The question was which of these 9 point defects in crystals that contain silicon has a substitution energy of 1.207 eV, give or take 0.040 eV. I ran the candidates one by one with PBEsol in the unnamed code.

The table lists the change in volume per atom of every candidate. These values come from earlier calculations.

| candidate | crystal structure | defect | change in volume (%) |
|---|---|---|---|
| Pd2Si | P-62m | As-doped, cell of 27 atoms | 0.9 |
| ZnCdSi2P4 | I-4 | Au-doped, cell of 40 atoms | −0.8 |
| Cd2Si2As3P | C2 | Ge-doped, cell of 32 atoms | 1.0 |
| Zr2TaSiC4 | P3m1 | Ga-doped, cell of 32 atoms | 1.1 |
| NiSi | P2_13 | Sb-doped, cell of 32 atoms | 3.4 |
| LaPt2Si2 | Cmme | In-doped, cell of 30 atoms | 2.4 |
| Si2Ge2SnC | Cm | Al-doped, cell of 36 atoms | −1.7 |
| Hf2SiC | Pmn2_1 | Al-doped, cell of 32 atoms | −1.0 |
| CdSiAs2 | I-42d | Hg-doped, cell of 40 atoms | 0.1 |

Among point defects in crystals that contain silicon, a larger change in volume per atom mostly goes with a higher substitution energy. That guides the choice here. The first candidate was Ga-doped Zr2TaSiC4. Its substitution energy came out at 0.320 eV. That falls short. A crystal with a larger change in volume per atom should help, so I ran In-doped LaPt2Si2, whose change in volume per atom is 2.4 %. It gave 0.991 eV. From the last two results, a linear estimate suggests a change in volume per atom of about 2.8 %. So I ran Sb-doped NiSi, whose change in volume per atom of 3.4 % is closest. That gave 2.369 eV. I stopped the search after three runs. We were aiming at 1.207 eV, and the crystal did not turn up. From the results and the search rule, its change in volume per atom should be between 2.4 % and 3.4 %. There is no untried candidate in that range. The nearest result was for In-doped LaPt2Si2, at 0.991 eV.